**Search over biaxial strain in the (001) plane for a target mean nearest-neighbour distance of PdBi2 (I4/mmm)**

Search over biaxial strain in the (001) plane for PdBi2 (I4/mmm). Target mean nearest-neighbour distance: 2.960 Å within 0.001 Å. Each run is a PBE+D3(BJ) calculation in the unnamed code. Calculations can be done for -2.4, -1.2, 0, +1.2 and +2.4 % and for no other settings.

First setting 0 %. The value comes out as 2.967 Å. The result is too high. From physics, stretching a crystal usually moves its atoms apart. That points to -2.4 % as the next setting. -2.4 % gives 2.960 Å. This lies within the tolerance. The search ends.